Calculations with SevenNet-l3i5 in SevenNet are used to find at which strain along [100] under uniaxial stress the volume per atom of WSiGe (Cm) equals 14.642 Å³, within 0.010 Å³. Calculations are available only at -1.2, 0, +1.2 and +2.4 %.

The calculation at 0 %, the first in the series, gives 14.500 Å³. So far the value is too low. It is known that stretching a crystal usually gives it more volume, and this points to +1.2 % as the next setting. The calculation there gives 14.574 Å³. On a straight line through the last two runs, the target falls at roughly +2.3 %. The next run is therefore at +2.4 %, which gives 14.649 Å³. This meets the target of 14.642 Å³ within the tolerance, which ends the search.